Calculations with PBEsol in Quantum ESPRESSO 7.5 are used to find the share of Nb replaced by Hf at which the lattice parameter a of Nb2AsP (Cm) equals 11.997 Å to within 0.007 Å. Within this work, runs are possible at 0, 5.56, 8.33 and 16.67 % and at no other settings.

The first run, at 0 %, gives 11.936 Å. Because the opening run already used the outermost setting and came out too low, the search could move in one direction only. The next run used 5.56 %, with the result 11.978 Å. Drawing a straight line through the last two results puts the target at about 8.1 %, so the next run is at 8.33 %, the nearest setting available. It gives 11.997 Å. With 11.997 Å at 8.33 %, the target of 11.997 Å is met, after three runs in total.